Among 12 crystals with the cubic Laves structure, a crystal is sought whose transverse speed of sound equals 1.71 km/s, within 0.08 km/s. Each candidate is calculated in turn with PET-OMAD-S in UPET 0.3.1.

Known from earlier calculations, the mean nearest-neighbour distance of the candidates is as follows.

| candidate | mean nearest-neighbour distance (Å) |
|---|---|
| InPt2 | 2.806 |
| ScNi2 | 2.547 |
| Au2Bi | 2.967 |
| NaBi2 | 3.464 |
| V2W | 2.584 |
| SrPd2 | 2.907 |
| SrRh2 | 2.847 |
| NaAu2 | 2.915 |
| SrAl2 | 3.063 |
| MgPt2 | 2.767 |
| LuNi2 | 2.610 |
| ZrW2 | 2.835 |

Guided by earlier results for crystals with the cubic Laves structure, in which a larger mean nearest-neighbour distance mostly came with a lower transverse speed of sound, the search picks its candidates accordingly.

For the first candidate, NaAu2, the transverse speed of sound comes out as 1.59 km/s. Because the last result is too low, SrRh2 is chosen next for its smaller mean nearest-neighbour distance, 2.847 Å. It yields 2.23 km/s. The last two results, on a straight line, point to a mean nearest-neighbour distance near 2.902 Å. Among the candidates not yet calculated, SrPd2 (2.907 Å) lies nearest and gives 2.04 km/s. The search ended without a match. Based on the results gathered and the rule that guided the search, the wanted crystal was expected to have a mean nearest-neighbour distance between 2.907 Å and 2.915 Å, yet none of the untried candidates fell within that range. The closest result was that of NaAu2, at 1.59 km/s.